The aim is to identify, among 15 crystals of the NiAs type, a crystal with a volume per atom of 22.590 Å³ within 0.400 Å³, calculating the volume per atom of one candidate after another with PET-OMat-S in UPET. For each candidate, the table gives the mean atomic mass, which is known in advance.

```
candidate,mean atomic mass (u)
WP,107.41
CoSi,43.51
NiGe,65.66
BAs,42.87
AgTe,117.73
HfGe,125.56
CoSe,68.95
CrSb,86.88
CoAg,83.40
PdBi,157.70
PdPb,156.81
AgPt,151.48
CoGe,65.78
RhSn,110.81
CoS,45.50
```

Earlier results for crystals of the NiAs type point to a tendency for the volume per atom to be larger when the mean atomic mass is higher, and the search makes use of this. The first candidate is CoAg, with a calculated volume per atom of 14.533 Å³. The value is too low, which points to a higher mean atomic mass. The next choice, PdBi at 157.70 u, yields 23.273 Å³. A straight line through the last two results puts the target at a mean atomic mass of about 151.89 u. Of the candidates left, AgPt comes nearest, at 151.48 u, and gives 16.413 Å³. To bring the result up, a crystal with a higher mean atomic mass is needed, and PdPb, with a mean atomic mass of 156.81 u, gives 22.811 Å³. With this the result falls inside the tolerance, which identifies the crystal that was looked for.